Biaxial strain in its plane needed for a given film height in HfPtTeSe3 (single layer)

Calculations with PBEsol, run in VASP, were used to find the biaxial strain in its plane that brings the film height of HfPtTeSe3 (single layer) to 3.738 Å, allowing a deviation of 0.005 Å. Calculations for this entry are available only at -0.8, 0, +0.8 and +1.6 %.

The opening run is made at +1.6 % and comes out at 3.670 Å.

The opening run sat at the end of the available range and fell short of the target. Only one direction is left to try, so 0 % follows, with a result of 3.738 Å. The result lies within the allowed deviation from the target, so the search ends after two runs.